Here there are 11 crystals of three elements, and the goal is the one whose Young's modulus comes to 383.49 GPa, within 9.00 GPa. Each candidate is calculated separately with MACE-MPA-0, using MACE 0.3.16.

Earlier calculations provide the volume per atom for all of the candidates, collected in this table:

| candidate | volume per atom (Å³) |
|---|---|
| Ga2Ni6B (P-62m) | 10.90 |
| Ti7Al4Ag3 (P4mm) | 16.60 |
| GdGa3O6 (R3) | 11.13 |
| NiSiN2 (P3m1) | 10.04 |
| HfCoSi (half-Heusler) | 15.91 |
| TiSiO4 (Cmmm) | 9.26 |
| AlCo2W (P4/mmm) | 12.29 |
| Ta3NbN4 (P3m1) | 12.70 |
| Ga8PN7 (Fm-3m) | 10.69 |
| GdGa3O6 (Cm) | 12.58 |
| La2Ag3Pt3 (Amm2) | 21.56 |

Among earlier results for crystals of three elements, those with a larger volume per atom mostly have a lower Young's modulus, so that is what guides the choice here.

First up is Ga8PN7, which gives 190.32 GPa. Since that is too low, TiSiO4, with a smaller volume per atom of 9.26 Å³, is next. Result: 382.31 GPa. That settles it: this crystal is the one we were looking for.